The target is an electron affinity of 4.4 eV, with a tolerance of 0.1 eV. There are 10 films with (110) faces to choose from. We calculate them one at a time, with HSE06 in VASP. The crystal structures were relaxed before these calculations. This was done with another method, PBE. Earlier calculations give the band gap of each candidate. The table below lists these values.

| candidate | crystal structure | film | band gap (eV) |
|---|---|---|---|
| RbNaTiF6(110) | F-43m | 9.0 Å | 6.33 |
| HgTe(110) | zinc blende | 11.7 Å | 0.90 |
| InAgSe2(110) | I-42d | 10.9 Å | 1.77 |
| GaSb(110) | zinc blende | 6.6 Å | 0.73 |
| Na6HgPb2O6(110) | – | 7 Å, Pb at the surface | 2.35 |
| BeS(110) | zinc blende | 8.6 Å | 3.70 |
| C(110) | diamond | 6.3 Å, H-capped | 3.01 |
| HfSiTe4(110) | Cmc2_1 | 3.8 Å | 2.16 |
| CsI(110) | CsCl type | 16.5 Å | 4.28 |
| CsH(110) | CsCl type | 16.3 Å | 2.68 |

We can use earlier results for films with (110) faces. In these, a larger band gap usually comes with a smaller electron affinity. So the band gap helps us choose.

Let us begin with CsH(110). Its electron affinity is 0.8 eV. The target is higher than this. We move to a crystal with a smaller band gap. That is HgTe(110), at 0.90 eV. The result is 4.4 eV. That is a match. The crystal meets the target of 4.4 eV, and the search ends after two runs.